### Searching crystals of three elements for a target mean nearest-neighbour distance

For 14 crystals of three elements, PET-OMat-S calculations in UPET determine the mean nearest-neighbour distance one crystal at a time until one matches 2.98 Å within 0.04 Å.

The following table gives the known mean atomic mass for all candidates.

\begin{tabular}{lr}
\hline
candidate & mean atomic mass (u) \\
\hline
Li2HgI4 (P-42m) & 103.15 \\
Si2GeSn (P-4m2) & 61.88 \\
TiTaAl6 (P4/mmm) & 48.84 \\
Mn2CoNi (Pmm2) & 56.88 \\
BaHfTe3 (Pnma) & 139.72 \\
TaMnO4 (C2/m) & 49.98 \\
Ta2NbC3 (Immm) & 81.81 \\
Ga5Sb4P (P4/mmm) & 86.66 \\
Ni3RuSi4 (Pm) & 48.69 \\
TiAl5Rh (P4/mmm) & 40.81 \\
YOF (R-3m) & 41.30 \\
LaPO4 (P6\_222) & 38.98 \\
Pb4SeS3 (Pm-3m) & 125.49 \\
Sr3SbN (Pm-3m) & 79.73 \\
\hline
\end{tabular}

Among crystals of three elements, a higher mean atomic mass mostly goes with a larger mean nearest-neighbour distance, according to earlier results. The search uses this to pick candidates.

LaPO4 comes first and gives a mean nearest-neighbour distance of 1.71 Å. Too low, so we choose BaHfTe3, whose mean atomic mass is higher at 139.72 u. Its result is 3.00 Å. This crystal reaches the target of 2.98 Å within the tolerance, and the search stops.